# Finding the right strain along [0001] under uniaxial stress for a chosen uniaxial stress in ReB2 (P6_3/mmc)

The question is simple: for which strain along [0001] under uniaxial stress does the uniaxial stress of ReB2 (P6_3/mmc) come to 4.7 GPa, within a margin of 1.0 GPa? Calculations with PBEsol in VASP supply the answer. Only certain settings are open to the calculations here, namely -1, -0.5, +0.5 and +1 %.

Starting at +1 %, we obtain 10.1 GPa.

At this point the value is too high. It is well established that more stretching needs more tensile stress, so +0.5 % is the sensible next step. It gives 5.1 GPa.

Close enough to the target of 4.7 GPa, that result ends the search.